This section records a search for the biaxial strain in the (0001) plane that brings the strain normal to the plane of AlN (wurtzite) to −0.943 %, with a tolerance of 0.100 %. All runs use PBE+D3(BJ) in VASP 6.6.1. Calculations are available only at the following settings: -2, -1, +1 and +2 %.

A first calculation at −1 % gives 0.569 %. The next run uses +2 % and gives −1.236 %. This choice follows from the value so far being too high, since a crystal that is stretched in a plane usually gets thinner across it. With the target bracketed by −1 % and +2 %, the next setting is +1 %, which lies between them. The value there is −0.598 %. Between the adjacent settings +1 % and +2 % the result passes through the target of −0.943 %, but neither value is within the tolerance, so no setting is found. Of the two, +2 % comes closest, at −1.236 %. By linear interpolation the target corresponds to approximately +1.5 %.